Which of these 12 crystals of four elements has a volume per atom of 12.701 Å³, within 0.600 Å³? We find out by running MACE-MPA-0+D3(BJ) in MACE 0.3.16 on one candidate at a time.

We already know the mean atomic mass of every candidate, so we list it here:

| candidate | structure | mean atomic mass (u) |
|---|---|---|
| Sr2HfSnO6 | P4/m | 56.8 |
| ScTa2AgO7 | P4/mmm | 57.0 |
| AlGaIn2N4 | P3m1 | 47.8 |
| GaIn4As4P | Imm2 | 86.0 |
| LaScAl2O6 | P4/mmm | 33.4 |
| SiGeBi2Te6 | P31m | 128.4 |
| RbNbWO6 | Imma | 50.9 |
| Ga3InAs3P | Pm | 72.5 |
| Mg3Zn3SeO5 | R32 | 35.7 |
| Al2InAsP2 | Imm2 | 50.9 |
| Cu2HgSiSe4 | I-4 | 84.0 |
| Zn2GeP2Cl2 | C2 | 48.0 |

Here the mean atomic mass helps us. For crystals of four elements, earlier results show that a higher mean atomic mass mostly means a larger volume per atom, so we pick candidates accordingly.

First up is Sr2HfSnO6. It comes out at 13.559 Å³.

That is too high, so we pick a crystal with a lower mean atomic mass: RbNbWO6, at 50.9 u, which gives 15.835 Å³.

For RbNbWO6, the value drifts away from the target, which tells us mean atomic mass is not the only thing that counts. We carry on with the search. Since we're above the target, we try Mg3Zn3SeO5, with its lower mean atomic mass of 35.7 u. It gives 13.103 Å³.

This crystal fits 12.701 Å³, and the search ends here after three runs.